Setting the biaxial strain in the (0001) plane to obtain a given volume per atom for Se (P3_121)

We ask at which biaxial strain in the (0001) plane the volume per atom of Se (P3_121) reaches 23.583 Å³ within 0.040 Å³, and answer this with PBE+D3(BJ) calculations in Quantum ESPRESSO 7.5. We compute this quantity only at -2.4, -1.6, -0.8 and 0 %.

A first calculation at 0 % gives 24.404 Å³. With the current value too high, we turn to -0.8 %, because stretching a crystal usually gives it more volume. This run yields 24.122 Å³. Drawing a straight line through the two latest results places the target at about -2.33 %. At the nearest setting, -2.4 %, we find 23.566 Å³. This result lies within the tolerance, and the search ends.